Calculations with r2SCAN in the unnamed plane-wave code are used to identify which of 9 crystals that contain magnesium reaches an effective electron mass of 0.482 mₑ, within 0.010 mₑ, by taking the candidates one at a time.

The table below lists, for each candidate, the band gap obtained in earlier calculations.

| candidate | band gap (eV) |
|---|---|
| MgZn3F8 (Immm) | 4.90 |
| MgZnCd2Te4 (Pm) | 1.58 |
| Mg2Zn2SeS3 (P3m1) | 2.45 |
| Mg2CdHgTe4 (P3m1) | 0.96 |
| Mg4ZnO5 (Immm) | 4.07 |
| MgGaInS4 (R3m) | 1.22 |
| Mg7ZnSe8 (Cmmm) | 1.55 |
| CaMg2ZnCd2S6 (Cm) | 2.64 |
| MgWO4 (I4_1/amd) | 4.96 |

Earlier results for crystals that contain magnesium show that those with a larger band gap mostly have a larger effective electron mass as well. This trend guides the choice of which candidate to try next.

Taking Mg2Zn2SeS3 first, we obtain 0.216 mₑ. The result falls short of the target. We therefore choose CaMg2ZnCd2S6, with its larger band gap of 2.64 eV, and the calculation gives 0.244 mₑ. That result is too low, so a crystal with a larger band gap comes next: Mg4ZnO5, whose band gap is 4.07 eV. It gives 0.360 mₑ. Since the value lies below the target, we turn to a crystal with a larger band gap, namely MgZn3F8 with 4.90 eV, and obtain 0.479 mₑ. This crystal is therefore the one the search was looking for.